The mean nearest-neighbour distance of IrRu3 (Imm2) should come to 2.537 Å, within 0.006 Å. The question is which thickness of a film with (100) faces achieves this, and PBEsol calculations in VASP settle it. Runs were possible at a fixed set of values, namely 4, 5.4, 6.7 and 8.1 Å.

We start at 6.7 Å. The result is 2.572 Å.
That is too high. A single run does not show which way to go, so a second run follows at 8.1 Å. It gives 2.573 Å.
The change went the wrong way. The next run reverses course to 4 Å. It returns 2.460 Å.
The runs at 4 Å and 6.7 Å bracket the target. A run at 5.4 Å, in between, gives 2.534 Å.
The value falls within the tolerance. With four runs, the search is complete.